Finding the strain along [001] under uniaxial stress that gives TiC (rock salt) a set volume per atom

Task: find the strain along [001] under uniaxial stress at which TiC (rock salt) has a volume per atom of 10.276 Å³ ± 0.010 Å³, using MACE-MPA-0 in MACE. Only -2, -1, 0, +1 and +2 % are available as settings for the runs.

Starting point: 0 %, giving 10.165 Å³. So far the result is too low, and stretching a crystal usually gives it more volume. The search therefore moves to +2 % and obtains 10.308 Å³.

With the target bracketed by 0 % and +2 %, the next setting is +1 %, which gives 10.236 Å³. The search ends without a match. +1 % and +2 % are adjacent settings whose results bracket 10.276 Å³, but neither is within the tolerance. Closest: +2 %, giving 10.308 Å³. A straight line between the two reaches the target near +1.6 %.

Table of the runs described above, in the order made:

```
strain (%)  volume per atom (Å³)
0                         10.165
2                         10.308
1                         10.236
```